The target is a transverse speed of sound of 2.74 km/s ± 0.04 km/s for CsAlO2 (Fd-3m). The share of O replaced by S is varied and each setting is evaluated with PBE in VASP. Calculations are available only at the following settings: 25, 50, 75 and 100 %.

An initial run at 25 % gives 2.95 km/s. An extreme setting was tried first. Its result was too high, which leaves only the settings on one side of it. Of these, 50 % is run next and gives 2.74 km/s. This meets the target of 2.74 km/s within tolerance, and the search stops.